We seek the biaxial strain in the (0001) plane at which Ge2Bi2Te5 (R3m) has a mean nearest-neighbour distance of 2.9508 Å, to within 0.0010 Å, and we use LDA in CP2K to find it. The setting must come from the list 0, +0.75, +1.5 and +2.25 %, as these are the only values at which a run is possible.

We begin at +0.75 % and obtain 2.9587 Å.
So far the value is too high. Given that stretching a crystal usually moves its atoms apart, the search turns to 0 %, where the calculation yields 2.9509 Å.
After two runs, the setting 0 % yields 2.9509 Å and so meets the target.